At which biaxial strain in the (001) plane does the volume per atom of Zn3Ni3Ge2 (Pm) reach 12.49 Å³, within 0.01 Å³? We answer this with PBEsol calculations in VASP 6.6.1. Runs are only possible at the settings 0, +0.5, +1 and +1.5 %.

The first run, at +1.5 %, gives 12.64 Å³. So far the result is too high. It is known that stretching a crystal usually gives it more volume, so +0.5 % is the next setting to try. It gives 12.53 Å³. A straight line through the last two runs reaches the target at about +0.14 %. The nearest available setting is 0 %, which gives 12.49 Å³. With this result inside the tolerance, the search is complete.